The question here is at which biaxial strain in the (001) plane the mean nearest-neighbour distance of MnFeCo2Ni4 (Pmm2) reaches 2.462 Å, within 0.007 Å. It is answered with MACE-MPA-0 calculations in MACE 0.3.16. Calculations for this entry are available only at -4.5, -3, -1.5 and 0 %.

At -1.5 %, the starting point, the calculation yields 2.484 Å. So far the result is too high. It is known that stretching a crystal usually moves its atoms apart, so -3 % is the natural next step, and it gives 2.448 Å. No available setting reaches the target of 2.462 Å within the tolerance. It falls between the results of the neighbours -3 % and -1.5 %, of which -3 %, with 2.448 Å, is the closer. Joining the two results with a straight line puts the target at approximately -2.4 %.